Target: maximum zone-centre phonon frequency without LO shift of 342 cm⁻¹ for AlGaCo2 (P4/mmm), within 1 cm⁻¹. Setting to vary: biaxial strain in the (110) plane. Calculations with PBE in VASP 6.6.1. The available settings are -1, 0, +1 and +2 %. Nothing in between can be run.

At 0 % the value is 351 cm⁻¹. Value too high so far. Direction unknown, so tried +2 %. Got 335 cm⁻¹. By a straight line through the last two points, the target lies at about +1.1 %. The run at +1 %, the closest setting available, gives 342 cm⁻¹. The result is within the tolerance. The search is finished after three runs.